**Finding the pressure at which TeO2 (P4_12_12) reaches the wanted volume per atom**

My goal was a volume per atom of 14.45 Å³ for TeO2 (P4_12_12), within 0.04 Å³, by adjusting the pressure. I did the calculations in the unnamed code at the PBEsol level. Runs are possible only at -1, 0, 0.3, 0.7, 1.5 and 7.5 GPa.

I started at 0 GPa and got 14.56 Å³. The last result was too high, and since pressure lowers the volume per atom, 1.5 GPa was the sensible next setting. That run gave 14.11 Å³. Following a straight line through the last two results, I expected the target near 0.37 GPa. So I tried 0.3 GPa, the nearest setting, and got 14.46 Å³. This is close enough to 14.45 Å³, and the search ended with that run.